The search covers 9 crystals of space group P4/mmm. The goal is a formation energy within 0.070 eV/atom of −2.815 eV/atom, computed with BLYP in SIESTA 5.4.2 for one candidate after another.

Each candidate's mean nearest-neighbour distance is already available from earlier calculations, as shown here.

```
candidate,mean nearest-neighbour distance (Å)
Ca2NbBiO6,2.262
La2ZnPt,3.249
YSc2N3,2.291
Sr2TiSnO6,2.178
Sc2PBr3,2.702
Na2Li4HgPb,3.029
YSc2P3,2.718
La2ZnAu,3.313
NbSnPb2O6,2.237
```

In earlier results on crystals of space group P4/mmm, the formation energy was mostly higher for those with a larger mean nearest-neighbour distance. This trend guides the choice.

The first candidate is NbSnPb2O6, with a formation energy of −1.795 eV/atom.

This is too high, so the next candidate has a smaller mean nearest-neighbour distance: Sr2TiSnO6, at 2.178 Å. It gives −2.789 eV/atom.

This is the crystal the search was looking for. It took two runs.